Crystals that contain hafnium: screening by formation energy

Which of 12 crystals that contain hafnium has a formation energy of -0.52 eV/atom, within 0.10 eV/atom? To answer this, the formation energy is computed for each candidate in turn, with r2SCAN in VASP. For each candidate, the mean nearest-neighbour distance has been determined in earlier calculations:

```
candidate	structure	mean nearest-neighbour distance (Å)
HfSi	Cmmm	2.702
HfTi2VO8	Imm2	1.940
ZrHfO4	P2_12_12	2.039
HfMo3N4	P-3m1	2.195
Zr2HfTiO8	Amm2	2.004
ZrHf2CN2	I4mm	2.267
Hf2SiGe	C2/m	2.695
BaSrHfSnO6	F-43m	2.229
HfNb2V2N5	R3m	2.144
HfGe5Pb4	I-4	2.694
Hf5Cd	P-62m	3.105
HfRuPb2O6	P4/mmm	2.164
```

In selecting candidates, use was made of the observation that crystals that contain hafnium with a larger mean nearest-neighbour distance mostly have a higher formation energy, according to earlier results. The search begins with ZrHfO4, which gives -3.83 eV/atom. Since the result is too low, Hf2SiGe is chosen next for its larger mean nearest-neighbour distance of 2.695 Å. Its calculated value is -0.47 eV/atom. Its value lies within the tolerance, and it is thus the crystal sought.